This entry determines the biaxial strain in the (001) plane at which the c-axis product of resistivity and mean free path of Ag (fcc) reaches 8.37 ×10⁻¹⁶ Ω m², within 0.01 ×10⁻¹⁶ Ω m², using WC calculations in Elk. Relaxed structures served as input, obtained beforehand with PBEsol. Runs exist for -1.5, -0.75, +0.75 and +1.5 % only.

The first run, at -0.75 %, gives 8.32 ×10⁻¹⁶ Ω m². This is too low. A single run does not show which way to go, so a second run is made at -1.5 %. It gives 8.29 ×10⁻¹⁶ Ω m². The last two runs, joined by a straight line, point to roughly +0.50 %. +0.75 % is the closest setting available and yields 8.37 ×10⁻¹⁶ Ω m². Here the result is close enough to 8.37 ×10⁻¹⁶ Ω m² to fall within the tolerance, which ends the search.

The table below gives every run in the sequence in which it was performed.

```
strain (%)  c-axis product of resistivity and mean free path (×10⁻¹⁶ Ω m²)
-0.75                                                                 8.32
-1.5                                                                  8.29
0.75                                                                  8.37
```